**Which of the crystals that contain magnesium has the minimum direct gap we want**

We have 13 crystals that contain magnesium and want one whose minimum direct gap is 3.2 eV, give or take 0.1 eV. We calculate the minimum direct gap for one candidate after another with vdW-DF in SIESTA. Earlier calculations tell us the volume per atom of all the candidates. Let us write them down.

| candidate | structure | volume per atom (Å³) |
|---|---|---|
| MgH2 | Pnma | 8.58 |
| Mg2C3 | Pnnm | 13.24 |
| MgSe | rock salt | 22.08 |
| MgCdSe2 | P3m1 | 29.33 |
| MgO | rock salt | 9.98 |
| MgZrSeC | P3m1 | 23.37 |
| MgCdS2 | P3m1 | 25.39 |
| MgCdSeS | P3m1 | 27.49 |
| MgTiO3 | P4mm | 13.25 |
| Mg2ZnCdO4 | R3m | 11.17 |
| Mg6ZnCdO8 | C2/m | 10.63 |
| MgSi2GeN4 | I-4 | 12.06 |
| Mg2ZrTiO6 | Fm-3m | 12.82 |

For crystals that contain magnesium, earlier results tell us something useful: when the volume per atom is larger, the minimum direct gap is mostly smaller. So we let the volume per atom steer the search.

We begin with MgCdS2 and get 2.0 eV. Too low. We move to a smaller volume per atom and take MgTiO3, whose volume per atom is 13.25 Å³. It gives 3.2 eV. Here we find it: this is the crystal we are after.